# Tuning the band gap of Zn2BeS3 (P3m1) by biaxial strain in the (10-10) plane

The task is to find the biaxial strain in the (10-10) plane at which Zn2BeS3 (P3m1) has a band gap of 2.32 eV, to within 0.02 eV. The calculations use PBEsol in GPAW 26.7.0. Only the settings 0, +1, +2 and +3 % are available for runs.

At 0 %, the first calculation yields 2.74 eV. The first result, taken at an end of the range, was too high. This leaves only one direction open. Running with +1 % gives 2.60 eV. The last two runs define a line that meets the target near +3.0 %. Running at +3 %, the nearest setting, gives 2.32 eV. The value is close enough to the target, so the search ends after three runs.